We ask which of 14 crystals of space group Pmn2_1 has a band gap of 5.491 eV, within 0.200 eV, and calculate the band gap one candidate at a time with G0W0@PBE in VASP. Before these calculations, we relax the crystal structures with PBEsol.

The table lists the mean atomic mass of each candidate, which is already known.

```
candidate  mean atomic mass (u)
AlHO2                        15
FePI                         71
SiGeO4                       27
LiBiTeSe                    106
GaInN2                       53
OsSnS                       114
OsSnTe                      146
OsSnO                       108
ZnBeO2                       27
RuSO                         50
AlBN2                        16
ScHO2                        19
Al2SbAs                      63
In2SeS                       85
```

The search draws on earlier results for crystals of space group Pmn2_1, in which the band gap is mostly smaller where the mean atomic mass is higher. Our first calculation, on ScHO2, returns 6.860 eV. Since the value lies above the target, we choose a higher mean atomic mass and calculate SiGeO4 (27 u), which gives 5.384 eV. This crystal is the one the search looks for, so it ends here.